Search over strain along [110] under uniaxial stress for a wanted band gap of KCdSb (P4/nmm)

The question was at which strain along [110] under uniaxial stress the band gap of KCdSb (P4/nmm) reaches 0.450 eV, within 0.006 eV. It was answered by calculations with HSE06 in VASP. The crystal structures had been relaxed with r2SCAN before these calculations were made. Only -1.5, -0.75, 0, +0.75 and +1.5 % are available as settings for these runs.

A value of 0.355 eV was obtained from the first run, at +1.5 %. Since the first run already used an extreme setting and its value came out too low, the search could only continue in one direction. The next run was made at 0 %, which gave 0.428 eV.

The last two runs, joined by a straight line, reach the target at about -0.45 %. The run at -0.75 %, the nearest available setting, gave 0.450 eV. This agrees with the target of 0.450 eV within the tolerance. In total, three runs were made.